The question is which biaxial strain in the (110) plane brings the minimum direct gap of Al2BAs3 (I-4m2) to 0.868 eV, with a tolerance of 0.008 eV. It is answered with PBEsol+D3(BJ) calculations in SIESTA. The available settings are limited to -1.5, -1, -0.5 and 0 %.

At -0.5 %, the first calculation gives 0.934 eV. Too high so far. To find out which way to go, a second run is made at -1 %, with the result 0.893 eV.

A straight line through the last two runs reaches the target at about -1.30 %. The nearest available setting is -1.5 %, which gives 0.853 eV. The results for -1.5 % and -1 % enclose 0.868 eV, yet both fall outside the tolerance, and these two settings are neighbours. The best available result is therefore 0.853 eV, from -1.5 %. On a straight line between the two, the target is reached at about -1.31 %.